The question was at which strain along [010] under uniaxial stress the uniaxial stress of RuAs2 (Pnnm) reached -5.76 GPa, within 0.50 GPa. We answered it with PBEsol calculations in VASP. We could run the calculations at -1.5, -0.75, +0.75 and +1.5 % and at no other settings.

The search began at +1.5 %, which gave 5.24 GPa.

The current value was too high. The next step followed from the fact that more stretching needs more tensile stress. We chose +0.75 %. It gave 2.67 GPa.

The linear estimate from the last two runs was about -1.71 %. The nearest setting we could use was -1.5 %. There the value was -5.64 GPa.

This lay within the tolerance of the target, so we stopped.

The table below lists all runs in the order they were made.

```
strain (%)  uniaxial stress (GPa)
1.5                          5.24
0.75                         2.67
-1.5                        -5.64
```